Using VASP 6.6.1 at the r2SCAN level, we search for the strain along [111] under uniaxial stress at which BN (zinc blende) attains a volume per atom of 5.819 Å³, to within 0.020 Å³. The search is restricted to the discrete settings -3, -1.5, 0, +1.5 and +3 %.

An initial run at 0 % yields 5.897 Å³. The present value is too high. Because stretching a crystal usually gives it more volume, the appropriate next setting is -3 %, and this yields 5.748 Å³. The last two runs, joined by a straight line, indicate a setting of about -1.6 %. The nearest available choice is -1.5 %, returning 5.822 Å³. As this matches 5.819 Å³ within the tolerance, the procedure is complete after three runs.